Screening crystals of space group I-4 for a target minimum direct gap

Of 16 crystals of space group I-4, which reaches a minimum direct gap of 0.90 eV (tolerance 0.20 eV)? Each candidate is calculated in turn with PBE in VASP. Volume per atom of each candidate, from earlier calculations:

| candidate | volume per atom (Å³) |
|---|---|
| Al4GaP5 | 20.863 |
| LiGeBO4 | 10.341 |
| MgZnCd2S4 | 23.701 |
| VBi2SbO8 | 13.663 |
| Ti2VAlO8 | 9.649 |
| ScTaGe2O8 | 10.312 |
| Si9Pb | 21.985 |
| NaLiB2O4 | 8.130 |
| LiScZrHfO6 | 12.554 |
| LaScTa2O8 | 12.788 |
| Sc2CdTe4 | 38.077 |
| ZrHfGeSnO8 | 11.191 |
| Mg2SiSnN4 | 12.474 |
| Li2ZnSnSe4 | 25.500 |
| LiZnAsO4 | 13.470 |
| ZnGa2Te4 | 31.599 |

Guide for the search: in crystals of space group I-4, earlier results pair a larger volume per atom mostly with a smaller minimum direct gap.

1. Run 1: LiZnAsO4. Result 3.34 eV.
2. A larger volume per atom should lower the result. Candidate Li2ZnSnSe4 (25.500 Å³) gives 1.48 eV.
3. A straight line through the last two results puts the target at a volume per atom of about 29.251 Å³. Nearest among those left: ZnGa2Te4 (31.599 Å³), giving 1.01 eV.

This crystal is the one sought. Search complete.